To find which of 15 point defects in crystals that contain aluminium has a substitution energy within 0.200 eV of 4.022 eV, I calculated the candidates in turn with MACE-MPA-0+D3(BJ), using MACE. For each candidate, the change in volume per atom is known from calculations done before:

```
candidate    crystal structure                                                                defect  change in volume (%)
AlAs               zinc blende                                            Ge-doped, cell of 54 atoms                   0.4
AlGaIn2O6                   Cm                                            Si-doped, cell of 30 atoms                  -0.8
AlGaInN3                    Cm                                            Cd-doped, cell of 36 atoms                   0.3
Al2Se2BrCl                Pmm2    O-doped, −1.2% biaxial strain in the (001) plane, cell of 24 atoms                  -0.4
MnAlFe2                   Immm  Pb-doped, +0.75% biaxial strain in the (100) plane, cell of 32 atoms                   1.7
Al7As6P                   Imm2                                            Ge-doped, cell of 28 atoms                  -0.4
AlBP2                     P3m1                                            Sc-doped, cell of 36 atoms                  -0.2
AlGa3As2P2                  Cm                                            Zn-doped, cell of 32 atoms                   0.1
GaAlN2                  Pmn2_1                                            As-doped, cell of 32 atoms                   5.0
Al2Ga4InSb7                 Cm                                            Mg-doped, cell of 28 atoms                   1.0
Al2GaInN4                  I-4                                            Sn-doped, cell of 32 atoms                   2.8
GaAlSb2                  P-4m2                                            Pb-doped, cell of 32 atoms                   1.8
MgAl2SiO6                P-3m1                                            Ga-doped, cell of 40 atoms                  -0.8
AlGaInP3                  P3m1                                            Zn-doped, cell of 36 atoms                   0.2
AlInCu2O4                 C2/m                                            Zn-doped, cell of 32 atoms                   1.9
```

The choice was guided by earlier results on point defects in crystals that contain aluminium: those with a larger change in volume per atom mostly also have a higher substitution energy. I started with Sc-doped AlBP2, whose substitution energy came out at -0.131 eV. Too low. Next I took Sn-doped Al2GaInN4, whose change in volume per atom is larger (2.8 %), and got 3.247 eV. That was too low. I tried As-doped GaAlN2 next, with a change in volume per atom of 5.0 %, which is larger, and found 4.039 eV. So this is the crystal I was looking for, and I stopped after three runs.